The question is which pressure brings the density of WO3 (P6/mmm) to 6.486 g/cm³, within 0.030 g/cm³. Runs with PBEsol in VASP 6.6.1 are used to find it. Each calculation must use one of the settings 0, 5, 10, 15 and 20 GPa. Settings outside this list are not available.

The initial setting is 0 GPa. It gives 6.382 g/cm³.

The last result was too low. The correction follows from the fact that pressure raises the density. The next run was made at 5 GPa. This gave 6.551 g/cm³. The settings 0 GPa and 5 GPa are adjacent in the available range. The target, 6.486 g/cm³, falls between their results. Neither result is within the tolerance, so no setting meets the target. The nearest result comes from 5 GPa and is 6.551 g/cm³. Linear interpolation between the two places the target at about 3.1 GPa.